Crystals of space group I-4m2: looking for a given formation energy

Using PBEsol in VASP, we calculate the formation energy of candidates from a set of 12 crystals of space group I-4m2, one at a time, until one lies within 0.0500 eV/atom of -0.7839 eV/atom.

For each candidate, the mean nearest-neighbour distance is known from previous calculations:

```
candidate     mean nearest-neighbour distance (Å)
ScNbSi2O8                                   1.704
In2AgAsSe2                                  2.613
CsKAgBiI4Br2                                3.089
CaNiCuP2                                    2.424
Zn4CdS5                                     2.344
Zn3TeS2                                     2.391
LiCuAgS2                                    2.440
SrNiCuAs2                                   2.566
GeSb2S4                                     2.682
YSc2GaN4                                    2.226
AlIn2Sb3                                    2.751
Mg5SeS4                                     2.461
```

Earlier results for crystals of space group I-4m2 show that those with a larger mean nearest-neighbour distance mostly have a higher formation energy. We use this to guide the choice.

The search begins with GeSb2S4. Its formation energy is -0.1979 eV/atom.

To bring the result down, we choose LiCuAgS2, whose mean nearest-neighbour distance of 2.440 Å is smaller. Its result is -0.2703 eV/atom.

Since the result is too high, the next candidate should have a smaller mean nearest-neighbour distance. We take YSc2GaN4 (2.226 Å) and get -1.4280 eV/atom.

From a straight line through the last two results, the target should sit at a mean nearest-neighbour distance of about 2.345 Å. Zn4CdS5, with 2.344 Å, is the nearest remaining candidate and gives -0.7659 eV/atom.

With this result, the crystal we were after has been found.